The target is a surface energy of 0.62 J/m² for Si3C (P3m1), with a tolerance of 0.02 J/m². We vary the thickness of a film with (11-20) faces and compute each setting with PBEsol in VASP. The setup permits runs at 5.1, 6.8, 8.4 and 10.1 Å. No intermediate or further settings enter the calculation.

We start at 6.8 Å and obtain 0.79 J/m². The result exceeds the target. We test 10.1 Å to learn which way the value moves and get 0.63 J/m². This is close enough to the target of 0.62 J/m², and the protocol ends after two runs.